### Screening crystals that contain tantalum for a target elastic constant C33

One candidate at a time, PET-OMat-S calculations in UPET give the elastic constant C33 of 11 crystals that contain tantalum, until one reaches 451.3 GPa within 10.0 GPa. Earlier calculations give the formation energy of each candidate, listed below.

\begin{tabular}{lr}
\hline
candidate & formation energy (eV/atom) \\
\hline
Ta2CrN3 (P-6) & -0.77 \\
TaWMoC2 (R3m) & -0.16 \\
TaVGe2 (R-3m) & 0.09 \\
HfTaRu4Si4 (P4/mmm) & -0.53 \\
ZrTaNbVC4 (R3m) & -0.61 \\
Ta3P2C (R32) & -0.54 \\
TaVWC2 (R3m) & -0.41 \\
TaC (P-62m) & -0.20 \\
Ta2Mo (P-3m1) & -0.10 \\
TiTaN2 (P-6) & -1.35 \\
Ta5AlC6 (P-3m1) & -0.48 \\
\hline
\end{tabular}

Earlier results for crystals that contain tantalum show that those with a higher formation energy mostly have a lower elastic constant C33. The search uses this to choose the next candidate.

1. The search starts with Ta3P2C, which gives 404.9 GPa.
2. Since the value is below the target, a crystal with a lower formation energy is chosen next. This is ZrTaNbVC4, at −0.61 eV/atom, and it gives 449.0 GPa.

This crystal is the one that was looked for, and the search ends after two runs.